The goal was to identify which of 10 crystals of two elements has a maximum zone-centre phonon frequency without LO shift of 389.3 cm⁻¹ to within 20.0 cm⁻¹. For this purpose, the maximum zone-centre phonon frequency without LO shift was calculated with RPBE in SIESTA, one candidate after another. The following table gives, for each candidate, the volume per atom known from earlier calculations.

```
candidate,volume per atom (Å³)
SrAl4 (I4/mmm),22.7
LiAu (NiAs type),19.1
TiN (rock salt),9.8
FeSi2 (P4/mmm),12.7
TiC (rock salt),10.4
GaBi (zinc blende),35.5
AlSb (zinc blende),30.9
TiO2 (I4_1/amd),12.0
NbAl2 (P6/mmm),16.7
LaP (rock salt),28.5
```

For crystals of two elements, a larger volume per atom has mostly been found alongside a lower maximum zone-centre phonon frequency without LO shift in earlier results, which informed the order in which candidates were examined.

The search started with TiC, whose maximum zone-centre phonon frequency without LO shift comes out as 496.1 cm⁻¹. As the value lies above the target, the search continued with NbAl2, which has a larger volume per atom of 16.7 Å³ and gives 376.4 cm⁻¹. With agreement within the tolerance, this crystal is the one sought, found after two runs.